### A search among crystals of space group R3m for a crystal with a given Debye temperature

The question is which of 12 crystals of space group R3m has a Debye temperature of 221 K, within 9 K. We calculate the Debye temperature for one candidate at a time, with MACE-MPA-0 in MACE.

Previous calculations provide the volume per atom of all candidates, and we summarise them in the table that follows.

\begin{tabular}{lr}
\hline
candidate & volume per atom (Å³) \\
\hline
YCuSeO & 18.3 \\
InB4Sb5 & 21.2 \\
GaInSb2 & 33.0 \\
SnSb7 & 32.3 \\
In4CdAs4Se & 29.9 \\
LaInTeO & 27.0 \\
Sn2Pb3Se4S & 28.6 \\
ScZn3InO6 & 12.9 \\
ZrTiSn2O6 & 14.4 \\
Si7GeC8 & 10.8 \\
Al3In2As3P2 & 24.4 \\
HfSn3Se4S4 & 25.9 \\
\hline
\end{tabular}

To guide the choice, we rely on a trend seen in earlier results for crystals of space group R3m: where the volume per atom is larger, the Debye temperature is mostly lower.

1. Run 1: SnSb7, which gives 134 K.
2. We are below the target and go to a smaller volume per atom: the calculation for In4CdAs4Se, with a volume per atom of 29.9 Å³, yields 203 K.
3. Joining the two latest results by a straight line, we expect the target near a volume per atom of 29.3 Å³. We take Sn2Pb3Se4S, whose volume per atom of 28.6 Å³ is nearest, and obtain 187 K.
4. Sn2Pb3Se4S does not follow the rule of thumb: its result lies further from the target. This shows that the volume per atom is not all that matters. The search continues. Since we are below the target, we move to a smaller volume per atom. LaInTeO, at 27.0 Å³, gives 198 K.
5. Linear estimate from the last two points: a volume per atom of about 23.7 Å³. The closest remaining candidate is Al3In2As3P2, at 24.4 Å³, and it yields 313 K.
6. A straight line through the two latest points gives a volume per atom of about 26.5 Å³. The nearest candidate left is HfSn3Se4S4 (25.9 Å³), which gives 220 K.

This crystal is therefore the one we were looking for, and the search ends after six runs.